A band gap of 0.822 eV, within 0.200 eV, is sought among 12 crystals that contain aluminium, calculating the candidates one by one with GLLB-SC in GPAW. All structures used here had previously been relaxed with PBE.

Already known for each candidate is the mean atomic mass, listed as follows.

```
candidate           mean atomic mass (u)
YAlN2 (I4_1/amd)                    36.0
InAlSb2 (P3m1)                      96.3
AlGa3In2N6 (Cm)                     45.8
Al2Ga3InN6 (Cm)                     38.5
Mg3Al2N4 (C2/c)                     20.3
AlGa2As3 (Imm2)                     65.2
KAlO2 (Fd-3m)                       24.5
ScAlN2 (P4/mmm)                     25.0
Al3SbAs2 (P3m1)                     58.8
ScAlIn2N4 (P2/m)                    44.7
AlAs (zinc blende)                  51.0
NaAlO2 (R-3m)                       20.5
```

In crystals that contain aluminium, as earlier results show, the band gap mostly falls as the mean atomic mass rises, being smaller where the mean atomic mass is higher, and the choice follows this. First, Mg3Al2N4 is calculated, giving 4.775 eV. Since the result is too high, Al3SbAs2 is taken next, with its higher mean atomic mass of 58.8 u. It gives 1.444 eV. Drawn through the last two results, a straight line meets the target at a mean atomic mass of about 66.0 u. Nearest among those left is AlGa2As3, at 65.2 u. It yields 1.386 eV. Since the result lies above the target, the next candidate should have a higher mean atomic mass. The choice is InAlSb2 (96.3 u), giving 0.768 eV. The crystal sought is thus found, its value meeting the target of 0.822 eV within the tolerance.